Selecting from bismuth-doped crystals that contain germanium for a required change in volume per atom

The question here is which of 17 bismuth-doped crystals that contain germanium has a change in volume per atom of 3.3 %, within 0.2 %. We calculate the change in volume per atom for one candidate at a time, using MACE-MPA-0 in MACE.

From earlier calculations, the distance to the site's neighbours of each candidate is already known. The values are listed below.

```
candidate   crystal structure                      defect  mean distance to neighbours (Å)
ZnAg2GeTe4                I-4  Bi-doped, cell of 32 atoms                             2.79
Si3GeSn2N8                 Pm  Bi-doped, cell of 28 atoms                             2.14
Ru4Si3Ge                   R3  Bi-doped, cell of 32 atoms                             2.87
Si2GeSn                   R3m  Bi-doped, cell of 28 atoms                             2.69
Zr2SiGeO8                 I-4  Bi-doped, cell of 24 atoms                             2.37
Si2GeO6                    C2  Bi-doped, cell of 36 atoms                             2.14
Si3GeC2                 I-4m2  Bi-doped, cell of 30 atoms                             2.30
Si5Ge3SnC3               P3m1  Bi-doped, cell of 36 atoms                             2.67
SiGe2                    Imma  Bi-doped, cell of 30 atoms                             2.68
Si7Ge                    Amm2  Bi-doped, cell of 32 atoms                             2.64
GePbB2O6                  R-3  Bi-doped, cell of 40 atoms                             2.46
ZrGeO4                 I4_1/a  Bi-doped, cell of 24 atoms                             2.13
Ge7Sn                    P3m1  Bi-doped, cell of 32 atoms                             2.71
SiGeO4                     C2  Bi-doped, cell of 36 atoms                             2.17
SiGe3C4                 P-43m  Bi-doped, cell of 32 atoms                             2.25
GeSn                     P3m1  Bi-doped, cell of 24 atoms                             2.91
Ru4SiGe3                   R3  Bi-doped, cell of 32 atoms                             2.64
```

In bismuth-doped crystals that contain germanium, as earlier results show, the change in volume per atom mostly decreases as the distance to the site's neighbours becomes larger. This served as our guide in the search.

For Bi-doped GePbB2O6, the first candidate, the calculated change in volume per atom is -1.9 %. The last result falls short, so we go to Bi-doped Si3GeSn2N8, where the distance to the site's neighbours is smaller (2.14 Å). The calculation gives 7.0 %. The next candidate is chosen with a straight line through the last two results, which meets the target at a distance to the site's neighbours of about 2.27 Å. This is closest to Bi-doped SiGe3C4 (2.25 Å), which gives 3.7 %. A linear estimate from the last two results gives a distance to the site's neighbours of about 2.26 Å. The closest remaining candidate is Bi-doped Si3GeC2, at 2.30 Å. It gives 5.0 %. With Bi-doped Si3GeC2 the value went the wrong way, contrary to the rule of thumb. This shows that the distance to the site's neighbours alone does not decide the result, and the search goes on. To bring the value down, we take Bi-doped Zr2SiGeO8, which has a larger distance to the site's neighbours (2.37 Å). This gives 3.2 %. This crystal therefore meets the requirement, which completes the search after five runs.